A search over the biaxial strain in the (001) plane for a target maximum zone-centre phonon frequency without LO shift of ScH2 (fluorite)

This search targets a maximum zone-centre phonon frequency without LO shift of 1162.9 cm⁻¹ (within 1.0 cm⁻¹) for ScH2 (fluorite) by varying the biaxial strain in the (001) plane. All runs use PET-OMAD-S in UPET. I could only run calculations at 0, +1, +2 and +3 %, so the answer is restricted to these settings.

A first calculation at 0 % results in 1191.2 cm⁻¹. My first result, obtained at one limit of the settings, exceeded the target. With only one direction left to explore, I ran +2 % next and obtained 1168.3 cm⁻¹. I continue in the same direction to +3 %, as the previous step was too short. It gives 1162.9 cm⁻¹. The result agrees with 1162.9 cm⁻¹ within the tolerance, which concluded the search. In total I made three runs.